## Determination of the biaxial strain in the (001) plane that sets the mean nearest-neighbour distance of Al2CuRh (P4mm)

The aim is to find the biaxial strain in the (001) plane at which Al2CuRh (P4mm) has a mean nearest-neighbour distance of 2.525 Å, within 0.003 Å. The mean nearest-neighbour distance is calculated with PBE in GPAW 26.7.0. Only the settings -2, -1, 0, +1 and +2 % are accessible to the calculations.

At 0 %, the first calculation yields 2.541 Å.

So far the result is too high. It is known that stretching a crystal usually moves its atoms apart. The next setting is therefore -2 %, and it yields 2.511 Å.

Fitting a straight line to the last two results puts the target near -1.1 %. The run is made at -1 %, the nearest available setting, and gives 2.525 Å.

This meets the target of 2.525 Å within the tolerance, and the search is complete after three runs.